Among 9 point defects in crystals that contain cadmium, we look for a change in volume per atom of 0.720 % within 0.050 %. Candidates are run one after another, with PET-MAD-S 1.6 in UPET 0.3.1.

Earlier calculations give the distance to the site's neighbours of each candidate. They are listed below.

```
candidate   crystal structure                      defect  mean distance to neighbours (Å)
HgCdTe2                  P3m1  In-doped, cell of 36 atoms                             2.83
ZnCd2HgTe4                I-4  Bi-doped, cell of 32 atoms                             3.04
MgZn2CdO4                  Pm  Ga-doped, cell of 32 atoms                             1.88
Cd4SiSnO8               F-43m                      25% In                             2.24
SrCd                CsCl type  Ba-doped, cell of 32 atoms                             3.56
CdPd5As                P4/mmm                      10% Zn                             2.82
Zn4Cd2SeS5               P3m1  Ag-doped, cell of 36 atoms                             2.55
Zn5CdS6                  P3m1   P-doped, cell of 36 atoms                             2.34
CdSn2Te2Se               P3m1  Cl-doped, cell of 24 atoms                             3.10
```

Earlier results for point defects in crystals that contain cadmium show that a larger distance to the site's neighbours mostly goes with a larger change in volume per atom. This guides the choice.

We start with In-doped HgCdTe2, which gives 0.294 %.

This is too low, so we pick a crystal with a larger distance to the site's neighbours: Cl-doped CdSn2Te2Se, at 3.10 Å. It gives 0.716 %.

This is the crystal we wanted. We stop here.